The uniaxial stress of GeSnSe2 (Pm) is to be brought to −0.692 GPa, within 0.070 GPa, by adjusting the strain along [010] under uniaxial stress. Each setting is calculated with rev-vdW-DF2 using VASP 6.6.1. Calculations are available only at the following settings: -1.5, -0.75, +0.75 and +1.5 %.

At +0.75 %, the first run yields 0.349 GPa. As the result to date is too high, and because more stretching needs more tensile stress, the search moves to −0.75 %. This gives −0.359 GPa. The last two runs, joined by a straight line, point to about −1.46 %. The nearest setting that can be used is −1.5 %, giving −0.725 GPa. As this falls within the tolerance, the search is complete.